Calculations with LDA in VASP serve to determine the biaxial strain in the (100) plane at which Ti2Fe4SnC (P4/mmm) reaches a density of 8.47 g/cm³, within 0.02 g/cm³. Calculations can be carried out only at the following settings: -3.6, -2.4, -1.2 and 0 %.

The search starts at −3.6 %, which gives 8.69 g/cm³. So far the result is too high, and stretching a crystal usually lowers its density. This points to −2.4 % as the next setting, which yields 8.58 g/cm³. Using a straight line through the last two runs, the estimate is about −1.2 %. The nearest setting, −1.2 %, yields 8.47 g/cm³. Here the result falls within the tolerance, which concludes the search.